How to set the pressure so that Si4Ge4Sn3C3 (R3m) reaches a chosen volume per atom

To find the pressure that brings the volume per atom of Si4Ge4Sn3C3 (R3m) to 17.32 Å³ (within 0.07 Å³), I ran a series of r2SCAN+rVV10 calculations with the unnamed plane-wave code. The choice is limited to 0, 2, 4 and 6 GPa, so any answer has to be one of those.

The first run, at 0 GPa, gives 18.26 Å³. At this point the result is too high. The physics helps here: pressure lowers the volume per atom. So 2 GPa is the sensible next step, and it returns 17.73 Å³. The linear estimate through the last two runs is about 3.5 GPa. Running the nearest setting, 4 GPa, gives 17.30 Å³. That is within the tolerance, so the search stops here.